This brief searches 10 crystals that contain aluminium for one whose mean nearest-neighbour distance is 2.07 Å, to within 0.03 Å. Each candidate is calculated in turn with PBEsol, using the unnamed plane-wave code.

The table below lists the mean atomic mass of each candidate, which is already known.

| candidate | structure | mean atomic mass (u) |
|---|---|---|
| Al3GaInN5 | R3m | 34 |
| AlNi7 | I4/mmm | 55 |
| TiAlCoCu | P4mm | 49 |
| AlGa5SbP5 | P3m1 | 54 |
| Al2Ga2GeO8 | C2/m | 30 |
| Ti6AlSnC2 | Fm-3m | 46 |
| Al2CdTe4 | P-42m | 97 |
| AlInCoNi | I4/mmm | 65 |
| AlGa7P8 | P-4m2 | 48 |
| Al2PtW | P4/mmm | 108 |

For crystals that contain aluminium, earlier results suggest that the mean atomic mass and the mean nearest-neighbour distance tend to rise together. Candidates with a higher mean atomic mass are therefore expected to have a larger mean nearest-neighbour distance.

For Al2Ga2GeO8, the first candidate, the calculated mean nearest-neighbour distance is 1.81 Å. Since the value is too low, we turn to AlGa5SbP5, with a higher mean atomic mass of 54 u. The result is 2.38 Å. A linear estimate from the last two results places the target near a mean atomic mass of 41 u. The closest remaining candidate is Ti6AlSnC2 (46 u), which yields 2.26 Å. A linear estimate based on the last two results points to a mean atomic mass of about 33 u, and Al3GaInN5, the nearest remaining candidate at 34 u, yields 1.92 Å. No match was found. The expected mean atomic mass lies between 34 u and 46 u, based on the results collected and on the rule that steered the search. None of the candidates not yet tried falls inside this interval. The one that came closest was Al3GaInN5, with 1.92 Å.